Among 13 crystals that contain germanium, one with a maximum zone-centre phonon frequency without LO shift of 259.8 cm⁻¹ (tolerance 20.0 cm⁻¹) is sought. Each candidate is calculated separately, PBE+D3(BJ) in CP2K 2026.2.

Already available for all candidates is the mean atomic mass:

```
candidate  structure  mean atomic mass (u)
Si4GeC3        P-43m                    28
GeSn            Pmma                    96
GePb4C3        P-4m2                   117
SiGeSn2        P-4m2                    85
RbGeIBr2      P4/mmm                    89
SrGe2PbO6     P4/mmm                    54
GeSn2C         P-4m2                    81
ZnGeN2         P-6m2                    42
GePb4C3        P-43m                   117
GeSn4C3        P-4m2                    73
Ba5Ge3H       I4/mcm                   101
Ba3Ge2      P4_32_12                   111
Ag2HgGe        F-43m                   122
```

Among crystals that contain germanium, a higher mean atomic mass has mostly gone with a lower maximum zone-centre phonon frequency without LO shift in earlier results. The search uses this to pick candidates. Run 1, RbGeIBr2: 76.9 cm⁻¹. Below target. Next is GeSn4C3, with a lower mean atomic mass of 73 u: 554.9 cm⁻¹. Too high. SiGeSn2, whose mean atomic mass is 85 u, is higher in mean atomic mass and gives 322.1 cm⁻¹. Outcome of the search: no match. By the guiding rule and the data, the wanted mean atomic mass lies between 85 u and 89 u, and no untried candidate has a value between these two. Runs made: three runs. Closest value: 322.1 cm⁻¹, for SiGeSn2.